### Finding the number of layers that gives Sn2SeS (Pmc2_1) a chosen minimum direct gap

The number of layers is varied until the minimum direct gap of Sn2SeS (Pmc2_1), calculated with PBE in CP2K, lies within 0.02 eV of 1.03 eV. Relaxation of the structures was done separately, with rev-vdW-DF2. The choice is limited to 1, 2, 3 and 4 layers, since runs are possible only there.

At 4 layers, the first run gives 0.92 eV.

Too low at the end of the range: the first run leaves only one side to search. Running 3 layers next gives 1.03 eV.

This meets the target of 1.03 eV within the tolerance after two runs.